## Finding a crystal with a wanted minimum direct gap among crystals of space group P3m1

The aim is to find, among 12 crystals of space group P3m1, one with a minimum direct gap of 0.66 eV (tolerance 0.09 eV). Each candidate is calculated in turn with PBEsol in GPAW 26.7.0. Structures were relaxed beforehand with r2SCAN.

The mean atomic mass is already known for all candidates:

```
candidate    mean atomic mass (u)
CdPbS2                       95.9
YScO3                        36.4
Zn2BeSeS2                    47.1
Pb4Te2SeS                   149.4
CdPbSe2                     119.4
MgCd3Te2Se2                  96.8
BaTiTe3                     113.6
ZnCd3Te2Se2                 102.0
Si2GePbO8                    38.7
Zn3BeS4                      41.7
Ca2Mg4Bi3Sb                  92.6
Cd3Te2Se                    111.9
```

Earlier results for crystals of space group P3m1 show that those with a higher mean atomic mass mostly have a smaller minimum direct gap, which guides the choice.

1. The search begins with Cd3Te2Se, at 0.21 eV.
2. Since the value is too low, we pick MgCd3Te2Se2 with its lower mean atomic mass (96.8 u) and obtain 0.43 eV.
3. A straight line through the last two results puts the target at a mean atomic mass of about 81.0 u. Closest among those left is Ca2Mg4Bi3Sb (92.6 u), which gives 0.71 eV.

That matches 0.66 eV within tolerance, and this crystal is the one looked for, found after three runs.